Target: a formation energy of -1.058 eV/atom, within 0.010 eV/atom. Candidates: 9 crystals of space group R-3m that contain nitrogen. Method: optB88-vdW in CP2K 2026.2, one candidate per run. Values of volume per atom for each candidate, from earlier calculations, are listed below.

| candidate | volume per atom (Å³) |
|---|---|
| YGaN2 | 12.29 |
| Sr2N | 29.13 |
| ScGaN2 | 10.65 |
| ZrGeN2 | 13.35 |
| LuGaN2 | 11.69 |
| GeSnN2 | 13.67 |
| GaAlN2 | 9.13 |
| HfGeN2 | 13.00 |
| Ca2N | 23.46 |

Earlier results for crystals of space group R-3m that contain nitrogen show that those with a larger volume per atom mostly have a higher formation energy. This guides the choice of candidates. Ca2N is calculated first and gives -0.941 eV/atom. Above target. Next is GeSnN2, with a smaller volume per atom (13.67 Å³). Result: 0.514 eV/atom. The result for GeSnN2 moved away from the target, contrary to the rule of thumb, so the volume per atom is not the only factor. The search continues. Since the value is above the target, ScGaN2 is chosen next for its smaller volume per atom of 10.65 Å³. It yields -1.180 eV/atom. A linear estimate from the last two results gives a volume per atom of roughly 10.87 Å³. The closest remaining candidate is LuGaN2 (11.69 Å³), with a result of -1.063 eV/atom. This crystal is the one sought, and the search ends.